# A worked search: density of states near the Fermi level across films that contain zirconium

Which of 10 films that contain zirconium has a density of states near the Fermi level of 0.87 states/eV per atom, to within 0.02 states/eV per atom? We calculate the density of states near the Fermi level for one candidate at a time, using PBE in GPAW. Earlier calculations provide the following values of the mean nearest-neighbour distance for the candidates.

```
candidate        crystal structure                     film  mean nearest-neighbour distance (Å)
Zr3Hf2Ga(11-20)                  –  10 Å, Ga at the surface                               2.9769
ZrTi2Si3(010)                    –  13 Å, Zr at the surface                               2.6417
ZrN(001)                 rock salt                   11.5 Å                               2.2479
ZrSi2(001)                    Cmcm                    3.7 Å                               2.4936
ZrTaC2(110)                 P4/mmm                    4.6 Å                               2.2056
ZrTa2C3(001)                  Immm                   19.3 Å                               2.2316
ZrCdCu2(110)               Heusler                    6.8 Å                               2.7339
ZrNbSiB(11-20)                 R3m                    6.8 Å                               2.3115
Zr2Si3Ge(001)                 C2/m                   14.9 Å                               2.5736
ZrTiSi2(100)                Pmn2_1                    3.7 Å                               2.5253
```

We can use earlier results for films that contain zirconium here: those with a larger mean nearest-neighbour distance mostly have a higher density of states near the Fermi level, so this guides the choice.

The search starts with ZrN(001), for which we obtain 0.35 states/eV per atom. That falls short of the target, so we choose a candidate with a larger mean nearest-neighbour distance, namely ZrTi2Si3(010) at 2.6417 Å. The calculation gives 0.66 states/eV per atom. The last two results define a straight line that reaches the target at a mean nearest-neighbour distance of about 2.9085 Å. Zr3Hf2Ga(11-20), with 2.9769 Å, is the closest of the remaining crystals, and it gives 1.27 states/eV per atom. Fitting a straight line to the last two results, we expect the target near a mean nearest-neighbour distance of 2.7571 Å. We try ZrCdCu2(110), the nearest remaining candidate at 2.7339 Å, and get 0.86 states/eV per atom. This lies within the tolerance, so we have found our crystal after four runs.